This search fixes the strain along [1-100] under uniaxial stress for which SnSe2 (CdI2 type) reaches a minimum direct gap of 0.85 eV, give or take 0.02 eV. Calculations: PBE+D3(BJ), VASP. The setup allows runs at -2, -1, 0, +1 and +2 % and at no other settings.

Starting point 0 %. Result: 0.81 eV.

Below target, direction unknown. Second run at +2 %: 0.60 eV.

The last step goes the wrong way. We switch to -1 %, on the other side, and get 0.90 eV.

Neither -1 % nor 0 % gives a result within the tolerance of the target value, although 0.85 eV lies between them and the two settings are neighbours. 0 % is closer, at 0.81 eV. Drawing a straight line between the two results, the target falls at about -0.4 %.